Goal: find the biaxial strain in the (001) plane at which FePt (P4/mmm) has a strain normal to the plane of 1.32 %, within 0.30 %. We use MEAM calculations in LAMMPS. The data set covers -1.6, -0.8, +0.8 and +1.6 % and no other settings.

We start at +0.8 %. This gives -1.32 %. So far the result is too low. We know that a crystal that is stretched in a plane usually gets thinner across it. This points to -1.6 %, which gives 2.55 %. A straight line through the last two runs reaches the target at about -0.84 %. The nearest available setting is -0.8 %. It gives 1.29 %. The target is met within the tolerance. The search ends after three runs.